Question: which of 10 crystals of three elements has an effective electron mass of 0.71 mₑ, within 0.02 mₑ? We calculate the effective electron mass with PBEsol in VASP, one candidate at a time. Earlier calculations give the minimum direct gap for each candidate, as follows.

| candidate | structure | minimum direct gap (eV) |
|---|---|---|
| LaLu3O6 | P3m1 | 4.02 |
| KLiS2 | P6_3/mmc | 1.81 |
| ZrSeO | P-4m2 | 0.82 |
| AlPS4 | I-4 | 2.49 |
| SrP2C | R-3m | 0.79 |
| KAuSe | Cmcm | 2.03 |
| YGa5N6 | Cm | 1.78 |
| Ag3SbS3 | R3c | 0.97 |
| Al3Sb2As | Imm2 | 1.06 |
| Ba5Se4O | I4/mmm | 1.35 |

In earlier results for crystals of three elements, minimum direct gap and effective electron mass mostly rise together: a larger minimum direct gap, a larger effective electron mass. That tells us where to look. Starting with KAuSe, we get an effective electron mass of 0.36 mₑ. Too low. So next a crystal with a larger minimum direct gap: AlPS4, whose minimum direct gap is 2.49 eV. It gives 0.72 mₑ. This is the crystal that was sought, with a value matching 0.71 mₑ.